Calculations with PBEsol in Quantum ESPRESSO 7.5 determine at which biaxial strain in the (001) plane the band gap of ZrHf3O8 (P-42m) reaches 4.24 eV, to within 0.01 eV. The accessible settings are limited to -0.5, 0, +0.5 and +1 %.

At 0 %, the first run yields 4.45 eV. Above the target, and with one run the way to go is unclear. The run at -0.5 % gives 4.47 eV. The direction was wrong. At +0.5 %, on the other side, the value is 4.34 eV. By a linear estimate the target lies at about +1.27 %. The run at +1 %, the nearest setting, gives 4.24 eV. The value falls within the tolerance, and no further runs are needed.